Target for this search: an ionisation energy of 3.04 eV for C (diamond), within 0.01 eV, set by choosing the thickness of a hydrogen-capped film with (110) faces. The runs are done with PBEsol in SIESTA. We can run the calculations at 3.8, 10.1, 16.4 and 22.7 Å, and at no other settings.

The search begins at 10.1 Å, which gives 3.18 eV.
That is too high, and one run does not show which way to go, so a second run follows at 16.4 Å. It gives 3.08 eV.
Since the value moved the right way but fell short, 22.7 Å is tried next, with a result of 3.05 eV.
Here the result falls within the tolerance around the target 3.04 eV, and the search ends.